For TaSiC2 (P6_3mc), the strain along [1-100] under uniaxial stress is to be found at which the volume per atom equals 12.62 Å³ within 0.02 Å³. To this end, a series of calculations is performed in Quantum ESPRESSO with PBE. Runs were possible at 0, +1.5, +3 and +4.5 % only, and the discussion below is confined to these settings.

The search begins at 0 %, where the result is 12.41 Å³. At +1.5 %, the calculation gives 12.52 Å³. This setting was selected because the preceding value was too low and because stretching a crystal usually gives it more volume. From the last two runs, a linear estimate gives about +2.9 %. Of the available settings, +3 % lies closest, and it yields 12.62 Å³. The deviation from the target is within the tolerance. The search is accordingly complete after three runs.

All calculations discussed in this section are summarised below in chronological order.

| strain (%) | volume per atom (Å³) |
|---|---|
| 0 | 12.41 |
| 1.5 | 12.52 |
| 3 | 12.62 |